Sr3Ru2O7 (I4/mmm): choice of biaxial strain in the (110) plane for a target mean nearest-neighbour distance

The target is a mean nearest-neighbour distance of 2.1304 Å for Sr3Ru2O7 (I4/mmm), with a tolerance of 0.0020 Å. The setting varied is biaxial strain in the (110) plane. Each run is a MACE-MPA-0 calculation in MACE. No setting other than -2, -1, 0, +1 and +2 % is open for a run.

Starting at 0 % gives a value of 2.1403 Å. The last result was too high. The choice of the next setting follows from the fact that stretching a crystal usually moves its atoms apart. That setting is -1 %. It yields 2.1301 Å. The result meets the target within the tolerance. No further runs are needed. By interpolation, exactly 2.1304 Å corresponds to about -0.97 %.